**Biaxial strain in the (100) plane and the mean nearest-neighbour distance of Ag2PdSn (Pm)**

The goal is the biaxial strain in the (100) plane at which Ag2PdSn (Pm) has a mean nearest-neighbour distance of 2.7896 Å, to within 0.0020 Å. Runs use PBEsol in SIESTA. Settings available for runs: -1.5, -1, -0.5 and 0 %. Intermediate values are not covered.

The search begins at 0 %, with a result of 2.8281 Å.

Stretching a crystal usually moves its atoms apart. With the value so far too high, the search continues at -0.5 %, which yields 2.8164 Å.

A straight line through the two latest runs hits the target near -1.65 %, so the next run is at -1.5 %. It gives 2.7901 Å.

This meets the target of 2.7896 Å within tolerance, and the search ends after three runs in total.